Among 17 crystals of space group P-3m1, a crystal is sought with an elastic constant C13 of 84.6 GPa, within a tolerance of 6.0 GPa. The elastic constant C13 of each candidate is calculated in turn with MACE-MPA-0, using MACE 0.3.16. For each candidate, the volume per atom has been determined in earlier calculations. These values are collected below.

```
candidate	volume per atom (Å³)
Mn3Ga2Co6Sn	12.386
YGa2N3	11.346
AlGa2InO6	11.024
Ce2TiO6	12.207
LuYO3	13.257
CeLu2H9	8.360
Cu2Ru3	14.387
CoCu5	11.816
CsKI2	53.050
Lu2O3	12.697
ScBi3O6	16.681
Nb2SiN3	10.122
Ba2TiNbS6	23.729
Rb4CoAuC4	26.110
TiCdAg2O4	13.988
WMo2N3	9.953
CrPtSe2	19.053
```

Among crystals of space group P-3m1, a larger volume per atom has in earlier results mostly gone together with a lower elastic constant C13. The search draws on this tendency.

The first candidate is Nb2SiN3, for which the elastic constant C13 comes out as 153.6 GPa. Being too high, this value points to a crystal with a larger volume per atom. Ba2TiNbS6, with 23.729 Å³, is calculated next and gives 28.8 GPa. A straight line through the preceding two results meets the target at a volume per atom of approximately 17.645 Å³. The candidate closest to this is ScBi3O6, with 16.681 Å³, and it yields 59.6 GPa. Drawing a straight line through the two most recent results, the target corresponds to a volume per atom of approximately 10.960 Å³. The closest remaining candidate is AlGa2InO6, at 11.024 Å³, which gives 106.2 GPa. A linear estimate from the last two results suggests a volume per atom of roughly 13.646 Å³. Among the candidates left, TiCdAg2O4 (13.988 Å³) is nearest, and its calculation yields 84.1 GPa. Accordingly, this is the crystal that was looked for, and no further candidates need be examined.